### Exercise: tuning the mean nearest-neighbour distance of SrTiO3 (cubic perovskite) through the biaxial strain in the (111) plane

Exercise: find the biaxial strain in the (111) plane for which the mean nearest-neighbour distance of SrTiO3 (cubic perovskite) equals 2.1466 Å to within 0.0010 Å. We use PBE, as implemented in Quantum ESPRESSO 7.5. Runs are possible only at the settings -1, 0, +1 and +2 %.

A first calculation at 0 % yields 2.1323 Å. Physics helps here: stretching a crystal usually moves its atoms apart. The current value is too low. So we move to +2 %. Its result is 2.1468 Å. This is within the tolerance. The search ends here.